For ZrSeS (single layer), we search for the biaxial strain in its plane that gives an effective electron mass of 0.61 mₑ within 0.01 mₑ. The calculations use GLLB-SC in GPAW. We use crystal structures that were relaxed beforehand with r2SCAN. The available settings are -1.5, 0, +1.5 and +3 %, and no others.

The search begins at 0 %, where the result is 0.50 mₑ. To find the direction from a value that is too low, we add a run at +1.5 %, which yields 0.55 mₑ. A linear estimate from the last two runs places the target near +3.3 %. We run at +3 %, the closest setting available, and obtain 0.61 mₑ. This lies within the tolerance of the target, so the search ends.